## Sr2CaHf2O7 (I4mm): density against pressure

The question is what pressure brings the density of Sr2CaHf2O7 (I4mm) to 6.54 g/cm³, give or take 0.01 g/cm³. It is settled by PBE calculations in VASP 6.6.1. Calculations are limited to 0, 1.5, 3 and 4.5 GPa.

The search begins at 0 GPa, which gives 6.47 g/cm³. The value so far is too low. Since pressure raises the density, the next setting is 3 GPa, on the side this points to. It gives 6.60 g/cm³. Drawing a straight line through the last two results puts the target near 1.6 GPa. At 1.5 GPa, the nearest available, the value is 6.54 g/cm³. The result is within the tolerance. The search is complete after three runs.